Volume per atom as a control on the pressure of Pd (Pm-3m)

The task is to find the volume per atom at which Pd (Pm-3m) has a pressure of 9.9 GPa, to within 1.0 GPa. The calculations use BLYP in the unnamed plane-wave code. The choice of settings is limited to 16.745, 17.506, 18.267, 19.789 and 20.55 Å³.

The search begins at 18.267 Å³, with a result of 4.4 GPa. It is known that a smaller volume means a higher pressure. The value so far is too low, so the next run uses 17.506 Å³, with a result of 10.2 GPa. The value is close enough to the target, so the search ends after two runs.